# Setting the lattice parameter c of W3Mo5N8 (P3m1) by varying the pressure

For W3Mo5N8 (P3m1), we look for the pressure that brings the lattice parameter c to 22.9495 Å, within 0.0040 Å. The runs are done with MACE-MPA-0 in MACE 0.3.16. Runs can only be done at 0, 2, 4 and 6 GPa. Nothing in between is available.

We start at 0 GPa and obtain 23.0083 Å.

So far the result is too high. It is known that pressure usually shortens the lattice parameters. This points to 4 GPa as the next setting, and it gives 22.9486 Å. The run at 4 GPa gives 22.9486 Å, which meets the target, after two runs in total.